The aim is to find, among 9 crystals of space group I4/mcm, one with a formation energy of -1.685 eV/atom, within 0.010 eV/atom. Candidates are calculated one by one with SevenNet-l3i5 in SevenNet. Earlier calculations give the volume per atom of each candidate:

| candidate | volume per atom (Å³) |
|---|---|
| TlS | 27.8 |
| Th2Ag | 28.3 |
| CaOsO3 | 11.9 |
| WP2 | 14.6 |
| TiRu2 | 15.1 |
| Mo2B | 12.3 |
| WSb2 | 21.4 |
| FeSn2 | 19.1 |
| WAs2 | 17.0 |

Among crystals of space group I4/mcm, a larger volume per atom has mostly gone with a higher formation energy in earlier results. The choice follows this trend.

Starting with Th2Ag gives -0.070 eV/atom. The last result is too high. A smaller volume per atom points to CaOsO3 (11.9 Å³), which gives -1.688 eV/atom. This is the crystal that was looked for, so the search ends.